The aim is a crystal among 10 crystals of three elements whose maximum zone-centre phonon frequency without LO shift is 427.9 cm⁻¹, within 30.0 cm⁻¹. The maximum zone-centre phonon frequency without LO shift is obtained with PET-MAD-S 1.6 in UPET for one candidate after another.

Earlier calculations give the volume per atom for every candidate, as listed below.

```
candidate,structure,volume per atom (Å³)
Pt7Si2Ge2,P3m1,16.57
TaSbO5,Pm,13.71
GePbB12,P4/mmm,10.21
LiPd2Sn,Heusler,15.61
Cd6Te5Se,Cmmm,27.41
Zr2SiC,Pmmn,16.16
GaB3P4,Cm,13.52
HfGe5N8,R-3m,10.49
GaIn3Te4,I422,32.17
Ti2SiGe,P2_1/m,15.41
```

For crystals of three elements, earlier results link the volume per atom to the maximum zone-centre phonon frequency without LO shift: where the volume per atom is larger, the maximum zone-centre phonon frequency without LO shift is mostly lower. The choice of candidates follows this. The first candidate is TaSbO5, with a maximum zone-centre phonon frequency without LO shift of 884.1 cm⁻¹. This is too high, so a crystal with a larger volume per atom is next: Cd6Te5Se, at 27.41 Å³. It gives 139.9 cm⁻¹. With the value too low, the next candidate is Pt7Si2Ge2, with a smaller volume per atom (16.57 Å³). It yields 393.4 cm⁻¹. By a straight line through the two latest results, the target lies near a volume per atom of 15.09 Å³. The nearest remaining candidate is Ti2SiGe, with 15.41 Å³, which gives 439.1 cm⁻¹. The search ends with this crystal, which meets the target of 427.9 cm⁻¹ after four runs.